Finding the biaxial strain in the (110) plane at which AlGa2As3 (P-4m2) reaches a target volume per atom

We want a volume per atom of 22.888 Å³ for AlGa2As3 (P-4m2), within 0.050 Å³. The setting to change is the biaxial strain in the (110) plane. All runs are PET-MAD-S 1.6 calculations in UPET 0.3.1. We can only run the calculation at 0, +1.5, +3 and +4.5 %. No other settings are available.

At +3 %, the first run gives 23.575 Å³. From physics we know that stretching a crystal usually gives it more volume. The current value is too high, so we move to +1.5 %. The result is 23.226 Å³. A straight line through the last two runs reaches the target at about 0.0 %. The nearest available setting is 0 %. It gives 22.862 Å³. The result lies within the tolerance of the target value. We stop.